Which of 11 crystals of three elements has a shear modulus of 20 GPa, within 4 GPa? The shear modulus is calculated with PET-OMat-S in UPET, one candidate at a time. From earlier calculations, the volume per atom is known for each candidate. The values are:

```
candidate,volume per atom (Å³)
TaAl2Co (I4/mmm),14.823
TaTlPt (half-Heusler),21.052
MnRh2Si (Heusler),13.339
Co3Pt2Re3 (Amm2),13.655
Pb7Te2S5 (C2/m),29.357
Fe2Te3Se (Pm),20.093
HfVSi2 (Pmn2_1),15.137
K2PbBi3 (R-3m),36.914
Sc7GaN8 (P2/m),11.346
ZnPtP2 (R3m),19.732
MgCdAg2 (Heusler),18.960
```

For crystals of three elements, earlier results link a larger volume per atom to a lower shear modulus in most cases. Candidates are chosen with this in mind. The search starts with HfVSi2, which gives 96 GPa. This is too high, so the next candidate has a larger volume per atom: Pb7Te2S5, with 29.357 Å³. It gives 23 GPa. This crystal is the one sought, and the search stops after two runs.